Task: find the strain along [001] under uniaxial stress at which ZnS (zinc blende) has a phonon-limited electron mobility at 300 K across the stress of 448.50 cm²/(V s) ± 0.30 cm²/(V s), using r2SCAN in VASP. Mobilities combine HSE06 bands (VASP) with GGA electron–phonon couplings (Quantum ESPRESSO). No setting other than -3, -2, -1 and 0 % can be run.

The first run, at 0 %, gives 440.62 cm²/(V s). The first run used an end setting of the range and its result was too low, so only settings on one side remain. The next is −1 %, which gives 447.67 cm²/(V s).

The step was in the right direction but fell short. Continuing to −2 % gives 448.32 cm²/(V s). That meets the target 448.50 cm²/(V s) within the tolerance. Search complete after three runs.